Using PBEsol in the unnamed plane-wave code, the pressure is varied until the shortest interatomic distance of LaFePO (P4/nmm) lies within 0.001 Å of 2.210 Å. The available settings were limited to -2, -1, 0, 0.3, 0.7, 1.5, 3, 5, 7.5 and 10 GPa.

A first run is made at 0 GPa and gives 2.203 Å.

It is known that pressure usually brings the atoms closer together. With the current value too low, this points to −2 GPa, and the result there is 2.210 Å.

With this value inside the tolerance, the search stops after two runs.